A search through crystals that contain aluminium for a given minimum direct gap

Among 9 crystals that contain aluminium, the search looks for one whose minimum direct gap comes to 1.99 eV, give or take 0.10 eV, calculating candidates one by one with revPBE in SIESTA 5.4.2. All values refer to crystal structures that were relaxed beforehand with LDA.

The table below lists the mean atomic mass of each candidate, which is already known.

| candidate | structure | mean atomic mass (u) |
|---|---|---|
| AlGa4P5 | R3m | 46.07 |
| AlInO3 | R32 | 37.96 |
| Mg2Sc2AlGaO8 | Pm | 25.94 |
| Al2GaInO6 | P-3m1 | 33.45 |
| LuAlO3 | R32 | 49.99 |
| ScAlO3 | R32 | 23.99 |
| Al2Ga2InAs5 | R3m | 68.28 |
| Al2GaInS6 | R3 | 43.09 |
| AlGaO3 | R32 | 28.94 |

Among crystals that contain aluminium, the mean atomic mass and the minimum direct gap tend to move in opposite directions in earlier results, so a higher mean atomic mass points to a smaller minimum direct gap. This helps decide where to look.

1. To start with, Al2GaInS6 is calculated and gives 2.11 eV.
2. That is too high, so the next candidate should have a higher mean atomic mass: AlGa4P5, with 46.07 u. It gives 2.02 eV.

That is within the tolerance, so this crystal is the one the search was looking for, found after two runs.